I search 15 crystals that contain sulfur for a minimum direct gap of 1.31 eV, within 0.07 eV. Each candidate gets its own HSE06@PBE calculation in GPAW 26.7.0. I relaxed the crystal structures beforehand with PBE+D3(BJ), a different method from the one behind these values. For each candidate, the mean atomic mass is already known. The table gives it.

| candidate | mean atomic mass (u) |
|---|---|
| Bi2Sb2Te2Se3S (Pm) | 118.57 |
| Ge2SnSe3S3 (P31m) | 66.34 |
| Zr5SeS9 (P3m1) | 54.91 |
| WMoS4 (Pm) | 68.01 |
| SnS2 (I-42d) | 60.94 |
| In3TeSeS (Cm) | 97.18 |
| HfSn3Se6S2 (P3m1) | 89.38 |
| Sn3Se5S (R3) | 87.01 |
| Sb2Te2S (R3m) | 106.16 |
| InBi2SbS6 (Cm) | 84.69 |
| W2TeS3 (P3m1) | 98.58 |
| In2S3 (R-3m) | 65.16 |
| Sb4Te5S (Pm) | 115.71 |
| Sb4Se3S3 (Pmn2_1) | 82.01 |
| Sb4SeS5 (Cm) | 72.63 |

I let earlier results for crystals that contain sulfur guide the choice. In those, the minimum direct gap is mostly smaller where the mean atomic mass is higher.

For In2S3, the first candidate, the minimum direct gap comes out at 1.72 eV.

The value is too high. Next is Sb4Se3S3, with a higher mean atomic mass of 82.01 u, and it gives 1.37 eV.

It falls within the tolerance, so this crystal is the one, found after two runs.